We search 12 crystals of space group P6_3mc for a transverse speed of sound of 3.02 km/s within 0.07 km/s. The transverse speed of sound of each candidate is calculated separately with PET-OMAD-S in UPET 0.3.1. We list the volume per atom of the candidates in the table below. The values are taken from earlier calculations.

```
candidate  volume per atom (Å³)
TaGaC2                    13.37
NaSnAs                    26.84
BeHgS2                    19.10
NbAlWC                    13.70
ZnHgS2                    22.09
NbGaC2                    13.34
VGaC2                     11.86
Mg2Pd3O8                  11.07
HgS                       25.32
CsSnP                     32.41
HgZnTe2                   31.23
WSiC2                     11.50
```

Earlier results for crystals of space group P6_3mc show that those with a larger volume per atom mostly have a lower transverse speed of sound. This guides the choice among the candidates.

Candidate 1 is NaSnAs. Its transverse speed of sound is 1.89 km/s. Since the value is too low, TaGaC2 is taken next for its smaller volume per atom of 13.37 Å³. The result is 2.64 km/s. The value lies below the target. The next choice is Mg2Pd3O8, with a smaller volume per atom of 11.07 Å³. It gives 3.03 km/s. The result agrees with the target of 3.02 km/s within the tolerance. This crystal is the one looked for.